This section records a search among 11 crystals of space group Cm for one with a minimum optical phonon frequency of 49.79 cm⁻¹, with a tolerance of 4.00 cm⁻¹. Candidates are calculated one after another with PET-OMAD-S using UPET. Each candidate is listed below together with its mean atomic mass, which is already known.

```
candidate,mean atomic mass (u)
Y2ScInN4,49
Al3Ga2Sb3As2,74
ZnCd6S7,69
Si5SnC6,28
Al2In4PN5,51
Ga2CdSnSb4,107
SiGe3Sn2,81
ZrSi2Ge2C,51
Zn3Cd3SeS5,64
Ga2In2AsN3,61
Al2B3AsN4,22
```

Earlier results for crystals of space group Cm show that those with a higher mean atomic mass mostly have a lower minimum optical phonon frequency. This trend, which holds for crystals of space group Cm, guides the choice of candidates.

For SiGe3Sn2, the first candidate, the minimum optical phonon frequency comes out at 38.06 cm⁻¹. The value is too low. A crystal with a lower mean atomic mass is taken next, Al3Ga2Sb3As2 (74 u), and gives 49.82 cm⁻¹. The crystal sought has therefore been found, after two runs.